Screening crystals of two elements by density

Which of 11 crystals of two elements has a density of 10.3 g/cm³, within 0.2 g/cm³? Candidates are calculated one by one with SevenNet-0 in SevenNet 0.13.0. Candidates with their known mean atomic mass:

| candidate | mean atomic mass (u) |
|---|---|
| Li3As (Fm-3m) | 24 |
| TaSb2 (C2/m) | 141 |
| MnZn4 (Im-3m) | 63 |
| Ni4N (Pm-3m) | 50 |
| TeO2 (rutile) | 53 |
| SnP (rock salt) | 75 |
| AlSn (CsCl type) | 73 |
| Mg3As2 (P-3m1) | 45 |
| FePd (CsCl type) | 81 |
| V3Sb (Pm-3n) | 69 |
| MnZn3 (Cu3Au type) | 63 |

Among crystals of two elements, earlier results link a higher mean atomic mass to a higher density in most cases. The search uses this to pick the next candidate.

1. Run 1, FePd: 9.5 g/cm³.
2. The result is below target, so TaSb2, with a higher mean atomic mass of 141 u, is next. It gives 10.2 g/cm³.

Target met. This crystal ends the search after two runs.